I search for the number of layers that brings the electron affinity of WS2 (P6_3/mmc) to 4.17 eV ± 0.02 eV, calculating with LDA in GPAW. Runs are available at 1, 2, 3 and 4 layers and at no other settings.

Starting at 1 layer, I get 3.95 eV.

My first run used the setting at one end of the range, and its result came out too low. That leaves only settings on one side, so I ran 2 layers next, which gives 4.16 eV. That is within the tolerance, so the search ends here.